The task is to identify, from 12 films that contain arsenic, a crystal whose ionisation energy equals 5.54 eV within 0.05 eV. I proceed candidate by candidate, calculating the ionisation energy with PBEsol in GPAW. The table below gives the band gap for each candidate, as obtained in earlier calculations.

```
candidate         crystal structure    film  band gap (eV)
Al3InAs4(010)                    Cm   4.1 Å            1.8
YAsO4(110)                 I4_1/amd  10.0 Å            3.5
Hg2AsI(11-20)                   R3m   9.0 Å            1.4
AlB2Sb2As(11-20)               P3m1   7.6 Å            0.4
NaSrAs(10-10)                 P-62m   6.7 Å            0.3
GaAs(110)               zinc blende  16.0 Å            0.8
Ga4SbAs3(010)                    Cm   4.1 Å            1.6
Al2GaAs3(11-20)                P3m1   8.0 Å            1.0
Al2In3As2P3(010)                 Cm   4.1 Å            1.8
InBAs2(11-20)                   R3m   5.7 Å            0.4
Al2InSbAs2(100)                Imm2  10.5 Å            0.5
Al2BiAs(11-20)                 P3m1   6.4 Å            0.2
```

Among films that contain arsenic, a larger band gap has mostly gone together with a higher ionisation energy in earlier results, and I let this guide my choice.

1. The first candidate is AlB2Sb2As(11-20), with an ionisation energy of 4.89 eV.
2. As the value is too low, I went on to Al2GaAs3(11-20), whose band gap of 1.0 eV is larger. The calculation gives 5.27 eV.
3. A linear estimate from the last two results places the target near a band gap of 1.4 eV. The closest remaining candidate is Hg2AsI(11-20) (1.4 eV), which gives 5.24 eV.
4. Against the tendency I had assumed, Hg2AsI(11-20) moves the value away from the target. This shows that the band gap does not determine everything. The search continues. Since the value falls short of the target, the next candidate should have a larger band gap. I chose Ga4SbAs3(010) (1.6 eV) and obtained 5.40 eV.
5. The result is below the target. Moving to a larger band gap, I took Al3InAs4(010), at 1.8 eV, which gives 5.53 eV.

That matches the target of 5.54 eV, and the search among the crystals is complete.